Here the strain along [0001] under uniaxial stress serves as the setting to be tuned. The goal is a minimum direct gap of 2.03 eV for ZnS (R3m), within 0.01 eV, as calculated with PBEsol in Quantum ESPRESSO 7.5. Only the settings -1.5, -0.75, 0, +0.75 and +1.5 % are accessible in the calculations.

A first calculation is made at 0 %. It yields 2.13 eV.

Since the value is too high and one run gives no direction, the next run is at +1.5 %. It yields 2.04 eV.

With this result, the target of 2.03 eV is met within the tolerance. The search is complete.